### Dependence of the maximum atomic spin moment of Fe (I4/mmm) on biaxial strain in the (001) plane

Calculations with r2SCAN in VASP are used to locate the biaxial strain in the (001) plane at which the maximum atomic spin moment of Fe (I4/mmm) equals 2.464 μB to within 0.008 μB. Runs are available only at -1.5, -1, -0.5 and 0 %.

The first run, at 0 %, gives 2.511 μB.
With the first run at an end of the range and its result too high, the remaining candidates lie on one side. -1 % is run next and gives 2.390 μB.
A straight line through the last two runs reaches the target at about -0.39 %. The nearest available setting, -0.5 %, gives 2.469 μB.
This meets the target of 2.464 μB within the allowed deviation. No further runs are needed.